Target: a mean nearest-neighbour distance of 1.86 Å for Si2GeSnO8 (Pm), within 0.01 Å, set by biaxial strain in the (010) plane. Runs use rigid-ion Morse in LAMMPS. The choice of setting is restricted to -2, -1, 0, +1 and +2 %.

First run: 0 %, with 1.82 Å.

So far the value is too low, and stretching a crystal usually moves its atoms apart. This points to +2 %, which gives 1.86 Å. The result is within the tolerance, so the search stops here, after two runs.